We are looking for a crystal among 9 crystals of space group Cm whose minimum direct gap is 1.0 eV, to within 0.1 eV. Each candidate is calculated with rSCAN in VASP, one after the other. Before these calculations, the structures had already been relaxed with r2SCAN. The following table lists the mean atomic mass of each candidate, known before the search.

```
candidate    mean atomic mass (u)
ScGe2SbTe5                    106
Ta2Nb4S15                      58
ScAlO3                         24
Al5GaSb2P4                     48
Cd5Se2S3                       82
BeCd4Te3Se2                   100
MgZn4O5                        37
YScAlInN4                      41
YSc4AlN6                       32
```

For crystals of space group Cm, previous results suggest that the mean atomic mass and the minimum direct gap tend to move in opposite directions: a higher mean atomic mass mostly means a smaller minimum direct gap. The search makes use of this. The search begins with YScAlInN4, with a minimum direct gap of 2.2 eV. Too high. We therefore moved to a higher mean atomic mass and took Cd5Se2S3, with 82 u. It yields 1.2 eV. Since the value is too high, we picked BeCd4Te3Se2, which has a higher mean atomic mass of 100 u. The result is 1.0 eV. With this value inside the tolerance, the search is complete and this crystal is the answer.